The share of Si replaced by In is sought at which the density of states near the Fermi level of Si2GeSn (P3m1) comes to 0.177 states/eV per atom (tolerance 0.004 states/eV per atom). Method: PBEsol in GPAW. Only the settings 0, 5.56, 12.5 and 25 % are available for runs.

The run at 25 % comes out at 0.185 states/eV per atom. With the extreme setting the value is too high, which leaves settings on one side only. 12.5 % comes next and gives 0.174 states/eV per atom. This matches 0.177 states/eV per atom within the tolerance. The search ends after two runs. Exactly 0.177 states/eV per atom would need about 15.91 %, by interpolation between runs.